Using PET-OMat-S+D3(BJ) in UPET, we search for the biaxial strain in the (0001) plane at which Ru4SiGe3 (R3) has a strain normal to the plane of -1.13 %, to within 0.10 %. Calculations are available only at -2, -1, +1 and +2 %.

The first run, at -1 %, gives 0.69 %. The value so far is too high. Since a crystal that is stretched in a plane usually gets thinner across it, the next run used +1 %, which gave -0.62 %. A straight line through the two most recent points meets the target near +1.8 %. The run at +2 %, the nearest possible setting, yields -1.20 %. The target of -1.13 % is thus met within the tolerance, and the search stops here.